**Finding a crystal with a chosen minimum direct gap among crystals of four elements**

The question here is which of 12 crystals of four elements has a minimum direct gap of 2.259 eV, within 0.050 eV. The minimum direct gap is calculated one candidate at a time with r2SCAN in Quantum ESPRESSO. Structural relaxation had been done separately, with PBE+D3(BJ), prior to the calculations reported here.

The mean atomic mass of each candidate is already known and is listed in the following table.

\begin{tabular}{lr}
\hline
candidate & mean atomic mass (u) \\
\hline
ZrHfTi2S8 (P3m1) & 51.83 \\
ZrTiN2Cl2 (Pmm2) & 39.67 \\
Ti2BrN2Cl (Pmm2) & 39.85 \\
HfTiN2Cl2 (Pmm2) & 54.21 \\
SrZrI2O2 (P4mm) & 77.44 \\
AlBPN (P-6m2) & 20.69 \\
ZrTi3N4Cl4 (Cmm2) & 36.05 \\
Hf2BrN2Cl (Pmm2) & 83.39 \\
Zr2BrN2Cl (Pmm2) & 54.30 \\
Ti2BrN2F (Pmm2) & 37.11 \\
BaZrI2O2 (P4mm) & 85.73 \\
HfTi3N4Cl4 (Cmm2) & 43.33 \\
\hline
\end{tabular}

In earlier results for crystals of four elements, crystals with a higher mean atomic mass were mostly found to have a larger minimum direct gap. This is taken into account when selecting the next candidate.

For HfTiN2Cl2, the first crystal calculated, the result is 1.286 eV. Since the value is too low, the next candidate is BaZrI2O2, with a higher mean atomic mass of 85.73 u. Its result is 2.246 eV. This crystal is the one sought, and the search ends with two runs in total.